The aim is to find, by calculation with PET-MAD-S 1.6+D3(BJ) in UPET 0.3.1, the biaxial strain in the (0001) plane for which the density of Li2NbBiO6 (R3) equals 6.059 g/cm³ within 0.007 g/cm³. Calculations are available at -1.5, -1, -0.5 and 0 % and at no other settings.

We begin at 0 %, where the calculation yields 5.958 g/cm³. With the current result too low, the next step follows from the fact that stretching a crystal usually lowers its density. That step is -1 %, and its value is 6.055 g/cm³. Here the result agrees with the target of 6.059 g/cm³ to within the tolerance, and the search closes after two runs.